# Finding the strain along [001] under uniaxial stress at which Ba2ZrTiO6 (P4/mmm) reaches a target density

Which strain along [001] under uniaxial stress gives Ba2ZrTiO6 (P4/mmm) a density of 6.198 g/cm³, allowing 0.007 g/cm³? The answer comes from calculations with PET-MAD-S 1.6+D3(BJ), run in UPET. Runs can only be done at -2, -1, 0, +1 and +2 %. Nothing in between is available.

The first run, at +1 %, gives 6.167 g/cm³.

The value so far is too low. Since stretching a crystal usually lowers its density, the next run moves to 0 %, which gives 6.202 g/cm³.

The target of 6.198 g/cm³ is met within the tolerance, and the search finishes after two runs.